**Search among films with (100) faces that contain tin for a given surface energy**

This search looked for a crystal among 11 films with (100) faces that contain tin whose surface energy came to 0.281 J/m² within 0.030 J/m², calculating each candidate in turn with PET-OMat-S in UPET.

The mean nearest-neighbour distance of each candidate was known from earlier calculations and is listed in the table below.

| candidate | crystal structure | film | mean nearest-neighbour distance (Å) |
|---|---|---|---|
| Cu3Sn(100) | Pmmn | 8.5 Å | 2.6260 |
| GeSn(100) | C2/m | 5.4 Å | 2.7969 |
| Ge3SnPb2(100) | I-4m2 | 4.5 Å | 2.7433 |
| CoAgSn2(100) | Pmn2_1 | 7.8 Å | 2.6150 |
| Cu2AgSn(100) | Ama2 | 8.9 Å | 2.6490 |
| SnSb(100) | I-4m2 | 9.1 Å | 3.0352 |
| VSnO4(100) | Cmmm | 9.7 Å | 1.9411 |
| Sn(100) | I4_1/amd | 11.9 Å | 3.0211 |
| Sr2ZrSnO6(100) | P4/mbm | 8.7 Å | 2.1315 |
| BaAu2Sn2(100) | P4/nmm | 7.1 Å | 2.9365 |
| Li2Sn5(100) | P4/mbm | 15.2 Å | 3.0088 |

Among films with (100) faces that contain tin, a larger mean nearest-neighbour distance had mostly gone with a lower surface energy in earlier results, and the candidates were chosen accordingly.

1. The search started with Sr2ZrSnO6(100), for which the result was 1.007 J/m².
2. The value lay above the target. BaAu2Sn2(100), with a larger mean nearest-neighbour distance of 2.9365 Å, was calculated next and gave 0.550 J/m².
3. Since the value was above the target, the search moved to a larger mean nearest-neighbour distance with Sn(100), at 3.0211 Å, which gave 0.367 J/m².
4. This was too high, so a crystal with a larger mean nearest-neighbour distance came next: SnSb(100), with 3.0352 Å. It gave 0.254 J/m².

The result matched the target of 0.281 J/m² within the tolerance, so this crystal was the one sought.